The aim is to find the pressure at which KBiO2 (R-3m) has a lattice parameter c of 17.77 Å, within 0.06 Å. Method: PET-MAD-S 1.6 in UPET. The available settings are 0, 5, 10 and 15 GPa, and no others can be run.

First run: 0 GPa, result 18.65 Å. So far the result is too high. Because pressure usually shortens the lattice parameters, the search moves to 10 GPa, which gives 17.74 Å.

The result lies within the tolerance, so no further run is needed. An interpolation between the runs gives about 9.67 GPa for exactly 17.77 Å.